We look for the biaxial strain in the (100) plane at which GaIn4As3P2 (Imm2) has a volume per atom of 27.942 Å³. A deviation of up to 0.060 Å³ is accepted. The calculations use PBE in VASP. The only settings that can be computed are 0, +1, +2 and +3 %.

A first calculation at 0 % yields 27.144 Å³. The current value is too low. From physics, stretching a crystal usually gives it more volume. The search therefore moves to +1 %. This run gives 27.522 Å³. The last two runs define a straight line. That line meets the target at about +2.1 %. The next run is at the nearest available setting, +2 %, and gives 27.916 Å³. The result lies within the tolerance. The search took three runs in total.